Using the unnamed code with r2SCAN+D3(BJ), we calculate the volume per atom of 9 crystals of space group P-3m1 one by one until one comes to 9.8 Å³, within 0.6 Å³. The table below lists the mean atomic mass of each candidate, which is already known:

```
candidate,mean atomic mass (u)
Al2Cd2Se5,74.8
Sc2VN3,30.5
ZrSnSe4,87.6
ZrHf3S8,73.6
ScGaAu2O4,71.6
La2O3,65.2
AlGaAg2O4,47.1
YCl,62.2
Ca2SF2,30.0
```

Earlier results for crystals of space group P-3m1 show that those with a higher mean atomic mass mostly have a larger volume per atom. This guides the choice of candidates.

The first result, for La2O3, is 16.3 Å³. To bring the value down, the next candidate has a lower mean atomic mass. This is Sc2VN3 at 30.5 u, giving 10.1 Å³. This crystal falls within the tolerance and is therefore the match. The search took two runs.